### Screening crystals of the CdI2 type for a chosen basal-plane phonon-limited resistivity at 300 K

The target is a basal-plane phonon-limited resistivity at 300 K of 4.0 μΩ cm, within 1.0 μΩ cm, among 10 crystals of the CdI2 type. Each candidate is calculated separately with PBEsol in the unnamed plane-wave code. The table lists the Fermi velocity of each candidate from earlier calculations.

\begin{tabular}{lr}
\hline
candidate & mean Fermi velocity (×10⁵ m/s) \\
\hline
NbW2 & 8.03 \\
Ag2Pt & 9.03 \\
Hf2N & 3.01 \\
Ag2O & 3.87 \\
Ta2Nb & 3.91 \\
TaRe2 & 6.26 \\
PtTe2 & 5.76 \\
CaSi2 & 6.50 \\
Nb2C & 3.00 \\
Nb2Si & 5.72 \\
\hline
\end{tabular}

Among crystals of the CdI2 type, a higher Fermi velocity mostly goes with lower values of basal-plane phonon-limited resistivity at 300 K, according to earlier results. The search uses this.

First comes PtTe2, which gives 16.9 μΩ cm. The value is too high, so CaSi2 is tried next for its higher Fermi velocity of 6.50 ×10⁵ m/s. It gives 18.4 μΩ cm. Against the rule of thumb, CaSi2 moved the result away from the target. The Fermi velocity alone does not decide, and the search continues. To bring the value down, we choose a higher Fermi velocity. Ag2Pt has 9.03 ×10⁵ m/s and gives 2.9 μΩ cm. That is too low, so a crystal with a lower Fermi velocity comes next: NbW2, with 8.03 ×10⁵ m/s. It gives 3.6 μΩ cm. That meets the target of 4.0 μΩ cm, and the search stops after four runs.